This section searches 15 crystals that contain hafnium for a crystal with a formation energy of -1.8236 eV/atom, to within 0.0400 eV/atom. Each candidate in turn is calculated in GPAW with r2SCAN+D3(BJ). The following table gives the mean atomic mass, known already, for all candidates.

```
candidate     structure  mean atomic mass (u)
HfBr4              P2/c                 99.62
HfTi2Se6          P-31m                 83.12
Hf3NbS8            P2/m                 73.74
ZrHfTa2Se8         P2/m                105.28
ZrHfS4              P-1                 66.33
ZrHfBr8              P2                 90.89
HfWSe2S2             Pm                 97.40
ZrHfSe2S2            Cm                 81.96
ZrHfTiTe2Se4         Cm                 98.74
Zr2HfSe3S3         P3m1                 77.11
HfPt3Te4Se4        P3m1                132.50
HfTe2         CdI2 type                144.56
Hf2TiSe3S3           Cm                 81.99
Zr2Hf3S10          C2/m                 69.23
Hf2TeSeS2            Cm                104.61
```

Earlier results for crystals that contain hafnium show that those with a higher mean atomic mass mostly have a higher formation energy. This trend guides the choice of candidates. For Hf2TeSeS2, the first candidate, the calculation gives -1.5714 eV/atom. Being too high, the value points to a lower mean atomic mass. Accordingly, ZrHfBr8 (90.89 u) is calculated next, giving -1.8285 eV/atom. Here the target of -1.8236 eV/atom is met, and the crystal in question has been found after two runs.